The defect formation energy of tin vacancies: a search for a target value

Which of 11 tin vacancies has a defect formation energy of 3.42 eV, within 0.20 eV? To find out, the defect formation energy is calculated for one candidate at a time with PET-OMat-S+D3(BJ) in UPET 0.3.1.

Earlier calculations give the maximum shift of a host atom of each candidate, and these values are listed in the table below.

```
candidate    crystal structure                                                                  defect  max. shift of a host atom (Å)
ZrSn2S6                   C2/m                                            Sn vacancy, cell of 26 atoms                           1.26
Ge3Sn3N8                    Pm                              Sn vacancy (site 1 of 3), cell of 27 atoms                           0.37
Sn3N4                    Fd-3m                              Sn vacancy (6-fold site), cell of 27 atoms                           0.17
CuAgHgSnTe4                I-4                                            Sn vacancy, cell of 31 atoms                           0.49
Si3SnC4                   P3m1  Sn vacancy, −1.5% biaxial strain in the (0001) plane, cell of 31 atoms                           0.19
NaSnSb                  P6_3mc                                            Sn vacancy, cell of 23 atoms                           0.61
Sn3SeS5                   P3m1                              Sn vacancy (site 1 of 3), cell of 35 atoms                           1.21
Cu2ZnSnS4                I-42m                                            Sn vacancy, cell of 31 atoms                           0.23
Ge5Sn3                    P3m1                              Sn vacancy (site 1 of 3), cell of 31 atoms                           0.57
TiSn3Se4S4                P3m1                              Sn vacancy (site 1 of 3), cell of 47 atoms                           1.04
Zn2GeSnO6                   R3                                            Sn vacancy, cell of 39 atoms                           0.50
```

Among tin vacancies, a larger maximum shift of a host atom has mostly gone together with a lower defect formation energy in earlier results, and the search uses this to decide which candidate to try.

Taking the Sn vacancy in Zn2GeSnO6 first, we obtain 9.35 eV. Because the last value is too high, the next candidate should have a larger maximum shift of a host atom. The Sn vacancy in ZrSn2S6, at 1.26 Å, is chosen and yields 3.18 eV. Drawing a straight line through the two latest results, we expect the target near a maximum shift of a host atom of 1.23 Å. The closest remaining candidate is the Sn vacancy in Sn3SeS5 (1.21 Å), which yields 3.54 eV. This is within the tolerance around the target of 3.42 eV, so the crystal sought has been found.